Calculations with PBE in Quantum ESPRESSO were used to find the pressure at which Al6CuIr (P-6m2) has a volume per atom of 14.880 Å³, within 0.040 Å³. Runs can only be carried out at the following settings: 0, 1.5, 3 and 6 GPa.

The search was started at 0 GPa, where 15.626 Å³ was obtained. It is known that pressure lowers the volume per atom. With the current value too high, the search was therefore moved to 3 GPa, where 15.229 Å³ was found. A straight line through the last two results gives about 5.6 GPa for the target. The nearest available setting is 6 GPa, which gave 14.895 Å³. With this result the target of 14.880 Å³ is reached within the tolerance, and the search was ended after three runs.